At what biaxial strain in the (001) plane does the maximum zone-centre phonon frequency without LO shift of SiGe (Pmm2) reach 493.6 cm⁻¹, to within 1.0 cm⁻¹? In this example we answer that question with Tersoff calculations in LAMMPS. Only the following settings are available for the runs: 0, +0.8, +1.6 and +2.4 %.

The first run, at 0 %, gives 503.2 cm⁻¹.

Our first run sat at one end of the range of settings, and the value it gave was too high. The only way forward is towards the other end, so we try +1.6 % next and obtain 489.8 cm⁻¹.

Using a linear estimate based on the last two runs, the target should lie at about +1.15 %. We try +0.8 %, the nearest available setting, which gives 496.6 cm⁻¹.

The search stops here without a setting that works. For +0.8 % and +1.6 %, which sit side by side among the available settings, the results lie either side of 493.6 cm⁻¹ but both fall outside the tolerance. The better of the two is +0.8 %, at 496.6 cm⁻¹. A straight line between them crosses the target at about +1.15 %.